The aim is a band gap of 0.73 eV (tolerance 0.01 eV) for Zr2SeS3 (single layer), to be reached by adjusting the biaxial strain in its plane. All runs are carried out with tblite at the GFN1-xTB level. Runs are limited to the following settings: -0.8, 0, +0.8 and +1.6 %.

Starting at 0 %, the calculation yields 0.77 eV.

Too high a value is obtained, and with one run alone the direction cannot be judged. A second run at +1.6 % gives 0.70 eV.

From a straight line through the two latest points, the target is expected at about +0.91 %. A run at +0.8 %, the nearest possible setting, gives 0.73 eV.

The target of 0.73 eV is thus reached within the tolerance, and the search ends here.

All runs are summarised in the following table, in chronological order.

| strain (%) | band gap (eV) |
|---|---|
| 0 | 0.77 |
| 1.6 | 0.70 |
| 0.8 | 0.73 |